# The pressure that gives Ti2Sn (P6_3/mmc) a chosen density

This entry finds the pressure at which the density of Ti2Sn (P6_3/mmc) reaches 6.734 g/cm³, within 0.030 g/cm³. Calculations with PBE in CP2K supply each value. Only the settings 0, 2.5, 5, 7.5 and 10 GPa are available for this search.

Starting at 0 GPa, the calculation gives 6.349 g/cm³. The current value is too low. It is known that pressure raises the density. This points the search to 2.5 GPa, and the run there gives 6.486 g/cm³.

A straight line through the last two runs reaches the target at about 7.0 GPa. The nearest available setting is 7.5 GPa, and it gives 6.738 g/cm³. The value falls within the tolerance of the target, which ends the search.